For RuTe2 (Pnnm), the strain along [100] under uniaxial stress that brings the density to 8.287 g/cm³ within 0.007 g/cm³ was sought through calculations with PBE in Quantum ESPRESSO 7.5. Runs are restricted to the settings 0, +1.2, +2.4 and +3.6 %.

Initially, a value of 8.331 g/cm³ was obtained at 0 %. The result up to this point was too high. This, together with the fact that stretching a crystal usually lowers its density, led to +1.2 % being calculated next, and 8.286 g/cm³ was obtained. The value agrees with the target of 8.287 g/cm³ within the tolerance, and the search was therefore stopped after two runs.